Which of 10 crystals that contain lanthanum has a density of states near the Fermi level of 0.13 states/eV per atom, within 0.01 states/eV per atom? The density of states near the Fermi level is calculated with LDA in GPAW, one candidate at a time. These calculations start from structures relaxed with PBEsol.

We already know the mean atomic mass of all candidates. Here it is:

| candidate | structure | mean atomic mass (u) |
|---|---|---|
| LaPt2GeAs | Pmm2 | 135.32 |
| LaB6 | Pm-3m | 29.11 |
| LaS | rock salt | 85.48 |
| LaCu2 | P6/mmm | 88.67 |
| LaAuSb2 | P4/nmm | 144.85 |
| NaLaTa2O6 | P4/mmm | 61.98 |
| La2HgGeO6 | P4/mmm | 64.70 |
| LaAgSb2 | P4/nmm | 122.58 |
| KLaHfNbO6 | F-43m | 54.54 |
| La2AlFeO6 | P4/mmm | 45.66 |

In earlier results for crystals that contain lanthanum, those with a higher mean atomic mass mostly had a higher density of states near the Fermi level. This rule shapes which candidate comes next. The first candidate is LaPt2GeAs. Its density of states near the Fermi level comes out at 0.51 states/eV per atom. This is above the target. A candidate with a lower mean atomic mass should help, and La2AlFeO6 has one, at 45.66 u. Its result is 0.25 states/eV per atom. That is too high, so the next candidate should have a lower mean atomic mass. The choice is LaB6, whose mean atomic mass is 29.11 u. It gives 0.13 states/eV per atom. This crystal matches 0.13 states/eV per atom closely enough. The search is over.